At which biaxial strain in the (001) plane does the volume per atom of ZrHfSi3 (Cc) reach 16.211 Å³, within 0.020 Å³? Calculations with PET-OMat-S in UPET can answer this. Runs were possible at a fixed set of settings only. These were -3.6, -2.4, -1.2 and 0 %.

The search begins at 0 %, with a result of 16.538 Å³.

It is known that stretching a crystal usually gives it more volume. With the value too high, the search turns to -1.2 %. The result there is 16.354 Å³.

Draw a straight line through the last two points. It reaches the target near -2.1 %. At -2.4 %, the nearest option, the result is 16.202 Å³.

That meets the target of 16.211 Å³, so the search is over.